For MgCdSeS (P3m1), the biaxial strain in the (0001) plane is varied until the calculated volume per atom equals 26.45 Å³ within 0.03 Å³. All runs use PBE in VASP 6.6.1. Calculations are available only at the settings -0.75, 0, +0.75 and +1.5 %.

The initial run is made at +0.75 % and gives 26.65 Å³. It is established that stretching a crystal usually gives it more volume. Since the value so far is too high, the search moved to −0.75 %, where the calculation gave 26.21 Å³. A straight line fitted to the previous two runs crosses the target at about +0.07 %. The next calculation uses the closest available setting, 0 %, and yields 26.43 Å³. This meets the target of 26.45 Å³ within the tolerance, and the search concludes after three runs.